The search concerns 12 crystals of the CsCl type that contain cadmium, of which one with a maximum zone-centre phonon frequency without LO shift of 108.6 cm⁻¹ (within 3.0 cm⁻¹) is wanted. Each maximum zone-centre phonon frequency without LO shift is calculated separately with PBEsol in VASP. The table below lists the volume per atom of the candidates as known from earlier calculations.

```
candidate  volume per atom (Å³)
MgCd                     20.587
SrCd                     31.604
ZnCd                     18.000
CdAg                     18.132
GdCd                     25.608
ScCd                     21.220
BaCd                     35.653
LuCd                     23.557
CaCd                     26.855
CdAu                     18.350
SmCd                     27.714
LaCd                     28.765
```

Among crystals of the CsCl type that contain cadmium, a lower maximum zone-centre phonon frequency without LO shift is mostly seen where the volume per atom is larger, according to earlier results. This guides the selection.

CaCd is calculated first and yields 149.9 cm⁻¹. The value lies above the target. The next candidate, SrCd, has a larger volume per atom (31.604 Å³) and yields 105.7 cm⁻¹. The crystal sought is thus found after two runs.